Using PBEsol in VASP 6.6.1, I searched for the biaxial strain in the (0001) plane that gives YAlO3 (R-3c) a mean nearest-neighbour distance of 1.9745 Å, within 0.0009 Å. I can give results for 0, +0.5, +1 and +1.5 % only, since these are the settings at which runs are possible.

Starting at +0.5 %, I get 1.9622 Å. The value so far is too low. Since stretching a crystal usually moves its atoms apart, I moved to +1 %, which gave 1.9684 Å. Drawing a straight line through the last two results, I expect the target at about +1.49 %. At +1.5 %, the nearest setting, I get 1.9747 Å. This falls within the tolerance, so I ended the search.